## On the biaxial strain in the (010) plane at which ZrHf2TiO8 (Cm) attains a set band gap

Sought: the biaxial strain in the (010) plane at which the band gap of ZrHf2TiO8 (Cm) reaches 2.986 eV, within 0.004 eV. This is answered by calculations with PBE in CP2K 2026.2. Prior to these calculations, all structures had been relaxed with r2SCAN. Runs can be performed at the following settings only: -3, -2, -1 and 0 %.

A first run at 0 % gives 2.905 eV. An extreme setting was used first and produced a result below the target. Only one side of the range is left to search. -1 % gave 2.927 eV. A straight line through the two latest results meets the target at about -3.7 %. The setting -3 % is taken as nearest and gives 2.985 eV. This result lies within the tolerance, so no further runs are needed. Total: three runs.